### Cd4TeSe3 (Cm): adjusting share of Se replaced by S to obtain a required lattice parameter a

At which share of Se replaced by S does the lattice parameter a of Cd4TeSe3 (Cm) reach 15.9674 Å, within 0.0300 Å? This is determined here through r2SCAN calculations in VASP. Calculations are available only at the following settings: 0, 33.3, 66.7 and 100 %.

The search begins at 33.3 %, which gives 16.1448 Å.

Being too high, the result calls for a second run to establish the direction. At 66.7 %, the value is 15.9570 Å.

The target is thereby reached within the tolerance, which ends the search after a total of two runs.

By interpolation, a value of precisely 15.9674 Å corresponds to roughly 64.9 %.